## A target density among crystals that contain silicon

Which of 11 crystals that contain silicon reaches a density of 9.90 g/cm³, within 0.20 g/cm³? We answer by computing candidates in turn with MACE-MPA-0 in MACE.

We list the candidates together with their known mean atomic masses.

\begin{tabular}{lr}
\hline
candidate & mean atomic mass (u) \\
\hline
TaSiC2 (P-4m2) & 58.26 \\
ZrSiO (P4/nmm) & 45.10 \\
LuNbSi2O8 (I-4m2) & 37.67 \\
SmRu3Si2 (P6/mmm) & 84.96 \\
HfSi2GeO8 (P222\_1) & 36.27 \\
Co2SiGe (Pmn2\_1) & 54.65 \\
Pd3PtSi4 (Amm2) & 78.34 \\
HfTi2NiSi4 (Pm) & 55.66 \\
NaGaSiGeO6 (C2) & 28.94 \\
Si5GeSnC5 (Cm) & 32.65 \\
Pd6SiGe2 (P-6) & 90.21 \\
\hline
\end{tabular}

Earlier results for crystals that contain silicon show that a higher mean atomic mass mostly goes with a higher density. This trend guides the choice of candidates.

Pd3PtSi4 is calculated first. The result is 9.17 g/cm³. The value lies below the target, so we move to a higher mean atomic mass. SmRu3Si2 has 84.96 u and gives 8.52 g/cm³. The result for SmRu3Si2 moved away from the target, against the rule of thumb. The mean atomic mass is therefore not the only factor. The search continues. Since the value is below the target, we try Pd6SiGe2, with a higher mean atomic mass of 90.21 u. This gives 9.85 g/cm³. This crystal is therefore the one sought, and the search ends.